Screening of crystals of space group Fm-3m by minimum optical phonon frequency

Among 11 crystals of space group Fm-3m, a crystal with a minimum optical phonon frequency of 66.96 cm⁻¹, to within 3.00 cm⁻¹, was sought. Candidates were calculated one after another with GFN1-xTB, using tblite 0.8.0.

For each candidate, the bulk modulus obtained in earlier calculations is listed in the table that follows.

| candidate | bulk modulus (GPa) |
|---|---|
| TiIr7 | 192 |
| AlPd7 | 141 |
| Pt7Sn | 206 |
| Ir7W | 221 |
| Rh7W | 213 |
| ZnAg6Cl8 | 55 |
| TiRh7 | 181 |
| MgAg6Cl8 | 56 |
| Rh7Sn | 213 |
| Ir7Sb | 217 |
| CdAg6Cl8 | 55 |

For crystals of space group Fm-3m, previous results indicated that the bulk modulus and the minimum optical phonon frequency mostly rose together, those with a higher bulk modulus having a higher minimum optical phonon frequency. This informed the selection.

TiIr7 was calculated first, and its minimum optical phonon frequency was found to be 84.19 cm⁻¹.

Being too high, the result led to the choice of AlPd7, a crystal with a lower bulk modulus of 141 GPa, which yielded 65.99 cm⁻¹.

This crystal satisfied the requirement of 66.96 cm⁻¹, and the search closed after two runs.